### Search among crystals that contain platinum for a set bulk modulus

Goal: among 15 crystals that contain platinum, find one with a bulk modulus of 258.5 GPa (tolerance 9.0 GPa). Each candidate is calculated separately in the unnamed code at the PBEsol level. Known formation energy values for the candidates, from earlier calculations:

\begin{tabular}{lr}
\hline
candidate & formation energy (eV/atom) \\
\hline
PtWGe2 (Heusler) & 0.10 \\
Ta2Al3Pt (R-3m) & -0.60 \\
TaAlPt2 (P4/mmm) & -0.81 \\
VPdPt (Pmmn) & -0.45 \\
Pt7Sb (Fm-3m) & -0.10 \\
AgPt7 (Fm-3m) & 0.00 \\
Ni2PtSi2Ge (Pmm2) & -0.43 \\
NbPtRh2 (P4/mmm) & -0.62 \\
YPtSn (half-Heusler) & -1.05 \\
YGaPt2 (P6\_3/mmc) & -1.05 \\
SrZnGaPt (R3m) & -0.61 \\
ZnAgPt2 (P4/mmm) & -0.23 \\
Ta8Pt (I4/mmm) & -0.20 \\
PtRhRu2 (I4/mmm) & 0.05 \\
PtRhIr2 (I4/mmm) & 0.04 \\
\hline
\end{tabular}

Earlier results for crystals that contain platinum show that those with a higher formation energy mostly have a higher bulk modulus. This guides the choice.

First candidate: YGaPt2, with a bulk modulus of 145.9 GPa.

To bring the value up, VPdPt is chosen (formation energy −0.45 eV/atom, higher). Result: 249.4 GPa.

The last two results, joined by a straight line, point to a formation energy of about −0.40 eV/atom. Taking Ni2PtSi2Ge, at −0.43 eV/atom, gives 176.4 GPa.

Ni2PtSi2Ge does not fit the trend and moves the value away from the target. The formation energy cannot be the whole story. To bring the value up, AgPt7 is chosen (formation energy 0.00 eV/atom, higher). Result: 265.9 GPa.

This is the crystal that was looked for, so the search stops here.